For Si3Ge3N8 (R3), we look for the biaxial strain in the (0001) plane that gives a density of 4.60 g/cm³ (within 0.01 g/cm³). Calculations with PBE in Quantum ESPRESSO 7.5 will tell us. The answer must come from the settings we can actually run. Those are -1, -0.5, 0, +0.5 and +1 %, and only those.

We start at +0.5 %. The result is 4.57 g/cm³.

Physics tells us that stretching a crystal usually lowers its density. The value is too low, so we step to 0 %. The result is 4.60 g/cm³.

The result lies within the tolerance. The search is over after two runs.